The target is a band gap of 6.738 eV, with a tolerance of 0.100 eV, and the candidates are 9 crystals that contain yttrium. Their band gap is calculated individually with evGW@r2SCAN in VASP. All calculations use structures relaxed beforehand with HSE06. The candidates are listed below with their mean atomic mass, which is known beforehand.

\begin{tabular}{lrr}
\hline
candidate & structure & mean atomic mass (u) \\
\hline
Y2ScAlO6 & C2/m & 34.6 \\
LaY2Al3O9 & Cm & 36.1 \\
Y2O3 & P-3m1 & 45.2 \\
YBiO3 & P-3m1 & 69.2 \\
LaY2Sc3O9 & Cm & 39.7 \\
YSc2Cu3O6 & C2/m & 38.8 \\
Y2ScCu3O6 & C2/m & 42.5 \\
YScO3 & Pmn2\_1 & 36.4 \\
YBiO3 & P3m1 & 69.2 \\
\hline
\end{tabular}

The selection relies on a trend found earlier for crystals that contain yttrium: a higher mean atomic mass mostly accompanies a smaller band gap.

Y2ScCu3O6 is calculated first and gives 4.230 eV. Being below the target, the result points to a crystal with a lower mean atomic mass. For Y2ScAlO6, with 34.6 u, the calculation gives 6.821 eV. The crystal sought has thereby been found, after two runs in total.